This report covers a search for the pressure that gives TiTaNb2N4 (P4/mmm) a density of 9.35 g/cm³ within 0.01 g/cm³, based on optB86b-vdW calculations in VASP. No settings other than 0, 1.5, 3, 4.5 and 6 GPa can be run.

The initial calculation is made at 6 GPa and returns 9.43 g/cm³. Status: the value is too high. It is known that pressure raises the density. Setting 4.5 GPa lies on the side this indicates, and its result is 9.39 g/cm³. A straight line through the two latest points meets the target near 3.0 GPa, so 3 GPa is chosen. Result: 9.35 g/cm³. That meets the target of 9.35 g/cm³ within the set tolerance, so no further runs are needed.